### Band gap of GeO2 (rutile) as a function of share of Ge replaced by Sn

We want the share of Ge replaced by Sn that brings the band gap of GeO2 (rutile) to 2.868 eV. A deviation of up to 0.010 eV is accepted. The runs use HSE06, in the unnamed plane-wave code. Before these calculations, each crystal structure had been relaxed with r2SCAN. Calculations can be run at 0, 25, 50, 75 and 100 %, and at no other setting.

The first run is at 25 %. It gives 3.278 eV. The value is above the target. To find out which way to move, we add a run at 0 %. This gives 3.736 eV. A straight line through the last two runs reaches the target at about 47 %. The nearest setting available is 50 %. It gives 3.058 eV. Fit a straight line to the last two points. It meets the target at about 64 %. So the next run is at 75 %, the nearest setting, and gives 2.874 eV. This meets the target of 2.868 eV. We stop here.